### Exercise: screening films with (110) faces for a chosen ionisation energy

Among 13 films with (110) faces, which one has an ionisation energy of 5.7 eV, within 0.1 eV? I find out with PBE+D3(BJ) calculations in GPAW 26.7.0, one crystal at a time. All calculations start from structures relaxed with another method, PBEsol. Here is the band gap of each candidate, as known from previous calculations.

| candidate | crystal structure | film | band gap (eV) |
|---|---|---|---|
| GaP(110) | zinc blende | 9.6 Å | 1.010 |
| AlN(110) | rock salt | 8.6 Å | 1.051 |
| ZnSe(110) | – | 12 Å, Se at the surface | 1.787 |
| Mg2Si(110) | antifluorite | 8.9 Å | 0.511 |
| MgSiN2(110) | I-42d | 9.8 Å | 2.665 |
| AlCuTe2(110) | I-42d | 8.5 Å | 0.863 |
| K2SiF6(110) | Fm-3m | 11.5 Å | 6.891 |
| KF(110) | rock salt | 16.9 Å | 4.714 |
| SiO2(110) | C222_1 | 13.0 Å | 1.708 |
| InP(110) | zinc blende | 12.5 Å | 1.132 |
| CsKS(110) | half-Heusler | 13.7 Å | 1.744 |
| InCuSe2(110) | I-42d | 12.2 Å | 0.479 |
| MgCdTe2(110) | I-42d | 11.4 Å | 1.942 |

To pick candidates, I rely on what earlier results show for films with (110) faces: those with a larger band gap mostly have a higher ionisation energy.

I start with Mg2Si(110). The calculation gives 3.8 eV. Too low. The next candidate should have a larger band gap, so I pick KF(110) (4.714 eV), which gives 5.6 eV. So this crystal is the one I wanted, and I stop here.